Our target is a mean nearest-neighbour distance of 2.4617 Å for AlAs (zinc blende), with a tolerance of 0.0004 Å. The setting we vary is the biaxial strain in the (111) plane, and each run uses PET-MAD-S 1.6 in UPET 0.3.1. The available settings are -0.8, 0, +0.8 and +1.6 %. Calculations at any other setting cannot be requested.

We start at 0 % and obtain 2.4601 Å. The current value is too low. Since stretching a crystal usually moves its atoms apart, the next setting has to lie on the side that corrects this, which is +1.6 %. It gives 2.4623 Å. A linear estimate based on the last two runs points to about +1.16 %. At +0.8 %, the closest setting available, we obtain 2.4614 Å. This meets the target within the tolerance, and the search is complete after three runs.